We have 13 crystals that contain antimony and want one whose estimated Vickers hardness is 5.38 GPa, give or take 0.07 GPa. The estimated Vickers hardness is calculated with PET-OMat-S+D3(BJ) in UPET, one candidate at a time.

Earlier calculations already give the formation energy of each candidate, listed below.

| candidate | formation energy (eV/atom) |
|---|---|
| In3SbAs2 (Cm) | -0.11 |
| In4SbAsP2 (Amm2) | -0.11 |
| Ga4Sb2AsP (I-42m) | -0.17 |
| Al2GaSbP2 (P3m1) | -0.29 |
| Ga5InSb6 (P3m1) | -0.06 |
| Al7Sb3As3P (P1) | -0.26 |
| Ga4In4Sb4As3P (P3m1) | -0.13 |
| Al2InSbAs2 (Imm2) | -0.21 |
| Al5Ga3Sb7As (P1) | -0.09 |
| Ga4InSbAs4 (R3m) | -0.20 |
| Ga3InSb4 (P-43m) | -0.06 |
| Ga2InSb3 (C222) | -0.06 |
| Al2InSb2As (Cm) | -0.12 |

Previous calculations on crystals that contain antimony show a pattern: where the formation energy is higher, the estimated Vickers hardness is mostly lower. This steers our choice.

Our first calculation, for Ga5InSb6, gives 3.76 GPa.

That is too low, so we moved to a crystal with a lower formation energy: Al7Sb3As3P, at -0.26 eV/atom. It gives 5.38 GPa.

This is the one we were looking for, found after two runs.